Solving for the biaxial strain in the (0001) plane at which Ca5As3H (P6_3/mcm) reaches a target volume per atom

At which biaxial strain in the (0001) plane does the volume per atom of Ca5As3H (P6_3/mcm) come to 22.155 Å³, within 0.060 Å³? We answer this with PBEsol calculations in VASP. Only the following settings can be computed: -2, -1, 0, +1 and +2 %.

We start at +1 %. The result is 22.458 Å³. The value so far is too high. We know that stretching a crystal usually gives it more volume. The next setting is therefore −1 %. It gives 21.849 Å³. A straight line through the last two runs reaches the target at about 0.0 %. The nearest available setting is 0 %. It gives 22.148 Å³. This is within the tolerance. The search ends.